Task: among 11 crystals of space group P4/mmm that contain silicon, find one with a formation energy of -0.487 eV/atom ± 0.010 eV/atom. Candidates are calculated one by one with PBEsol in VASP. The mean nearest-neighbour distance of each candidate, taken from earlier calculations, is listed below.

| candidate | mean nearest-neighbour distance (Å) |
|---|---|
| HfTiRu4Si4 | 2.46 |
| TaNiSi2 | 2.61 |
| NbMoSi4 | 2.63 |
| ZrVPd2Si4 | 2.60 |
| CoRuSi2 | 2.43 |
| TaWSi4 | 2.63 |
| CuSiSb2 | 2.92 |
| Ba2VSiO6 | 2.04 |
| NiSi | 2.45 |
| Hf2Co4SiGe | 2.49 |
| Sc2ZnSi | 2.83 |

Previous results show that, for crystals of space group P4/mmm that contain silicon, the mean nearest-neighbour distances and formation energies mostly rise together: a larger mean nearest-neighbour distance goes with a higher formation energy. The choice was made accordingly. For CuSiSb2, taken first, the formation energy is found to be 0.378 eV/atom. This is too high, so a crystal with a smaller mean nearest-neighbour distance is taken next: TaWSi4, with 2.63 Å. It gives -0.482 eV/atom. Result accepted: TaWSi4, with -0.482 eV/atom against a target of -0.487 eV/atom, after two runs in all.